I searched 14 crystals that contain gallium for one with a maximum zone-centre phonon frequency without LO shift of 308 cm⁻¹, allowing 20 cm⁻¹ either way. The maximum zone-centre phonon frequency without LO shift of each candidate came from a separate r2SCAN calculation in the unnamed plane-wave code.

Previous calculations provide the bulk modulus of all candidates, as follows:

| candidate | structure | bulk modulus (GPa) |
|---|---|---|
| YGa2InO6 | P-3m1 | 189 |
| GaInO3 | P6_3/mmc | 198 |
| GaNiCu | P3m1 | 147 |
| AlGa2AsP2 | P3m1 | 84 |
| Ga2MoO6 | P4_2/mnm | 220 |
| AlGaO3 | cubic perovskite | 190 |
| TiGa2Ag | P-6m2 | 109 |
| AlGaIn4Sb6 | P3m1 | 46 |
| Ga2InCuO4 | P-6m2 | 163 |
| LuGaIn2O6 | P-6m2 | 172 |
| AlGa2In3P6 | P31m | 76 |
| TiGa2Ag | I-4m2 | 110 |
| GaCd2CuS4 | I-42m | 70 |
| Ga4SbAsP2 | Amm2 | 72 |

The choice is guided by earlier results for crystals that contain gallium: in those, a higher bulk modulus mostly came with a higher maximum zone-centre phonon frequency without LO shift. For the first run I took AlGa2AsP2, and the result is 429 cm⁻¹. Too high, so the next choice is a crystal whose bulk modulus is lower. That is AlGaIn4Sb6, at 46 GPa, and it comes out at 309 cm⁻¹. This is close enough to the target of 308 cm⁻¹, so the search ends here, after two runs.